The aim is to find the strain along [100] under uniaxial stress at which the transverse strain of Al6CoIr5 (Cmmm) reaches 0.3 %, within 0.1 %. Calculations with PET-OMat-S in UPET 0.3.1 are used. Results can be obtained for -2, -1, +1 and +2 %, but not for intermediate or other settings.

The run at −2 % comes first and gives 0.6 %. As the value is too high and a crystal that is stretched in one direction usually shrinks across it, the next run uses −1 %. The result is 0.3 %. This satisfies the target within tolerance, and the search ends.